**Picking one of the crystals that contain silicon by its maximum zone-centre phonon frequency without LO shift**

Take 11 crystals that contain silicon. We look for a maximum zone-centre phonon frequency without LO shift of 395.3 cm⁻¹, with a tolerance of 20.0 cm⁻¹. We calculate one crystal after another with PBEsol in Quantum ESPRESSO. We start from what earlier calculations give us. That is the mean nearest-neighbour distance of every candidate, listed below.

| candidate | mean nearest-neighbour distance (Å) |
|---|---|
| TaSiAs (P4/nmm) | 2.60 |
| HfSi2GeO8 (Immm) | 1.83 |
| SnSiO4 (Pmn2_1) | 1.86 |
| ZnSiO3 (Pnma) | 1.83 |
| RuSi2 (fluorite) | 2.44 |
| SiO2 (I-42d) | 1.62 |
| VWSi4 (P4/mmm) | 2.54 |
| ZnSiAs2 (I-42d) | 2.39 |
| HfSiC2 (P-4m2) | 1.99 |
| YSi2 (P6/mmm) | 2.58 |
| Si2GeN4 (Imma) | 1.83 |

Earlier results give us a hint for crystals that contain silicon. Those with a larger mean nearest-neighbour distance mostly have a lower maximum zone-centre phonon frequency without LO shift. We let this guide the choice.

We start with SnSiO4. The result is 864.1 cm⁻¹. Too high. We move to RuSi2, whose mean nearest-neighbour distance is larger at 2.44 Å. That gives 264.3 cm⁻¹. Fit a line through the two latest results. It suggests a mean nearest-neighbour distance of roughly 2.31 Å. Among the rest, ZnSiAs2 is closest with 2.39 Å. That gives 392.3 cm⁻¹. That does it. ZnSiAs2 gives 392.3 cm⁻¹, which counts as 395.3 cm⁻¹. We needed three runs.